For Ti2InC (P6_3/mmc), we look for the pressure at which the lattice parameter a comes to 3.092 Å, allowing 0.003 Å either way. We use PBEsol in GPAW 26.7.0 for each calculation. One practical point before we go on: calculations can be done only at 0, 2.5, 5, 7.5 and 10 GPa.

Our first run is at 0 GPa. It gives 3.107 Å. So far the value is too high. Here some physics helps: pressure usually shortens the lattice parameters. Following that, we try 2.5 GPa and get 3.091 Å. Good, that lies within the tolerance of the target value. The search ends here. For exactly 3.092 Å, interpolation between the runs gives a setting of about 2.34 GPa.